Share of Ta replaced by Sb required for a target volume per atom in NaTaO3 (Pnma)

For NaTaO3 (Pnma), runs with PBE in VASP were used to locate the share of Ta replaced by Sb that gives a volume per atom of 12.04 Å³ ± 0.02 Å³. Results exist for the settings 0, 25, 50, 75 and 100 % only. Intermediate settings were not computed.

A first calculation at 100 % gives 11.82 Å³. A value that is too low at the outermost setting leaves only one direction open. This was the outcome of the first run, and the search continued with 75 %, which gave 11.88 Å³.

From the last two points, a linear estimate puts the target at roughly 8 %. The nearest setting is 0 %, where the result is 12.13 Å³. A straight line through the last two runs reaches the target at about 27 %. The nearest available setting is 25 %, which gives 12.04 Å³. With this result the target of 12.04 Å³ is met within the tolerance, and the search ends.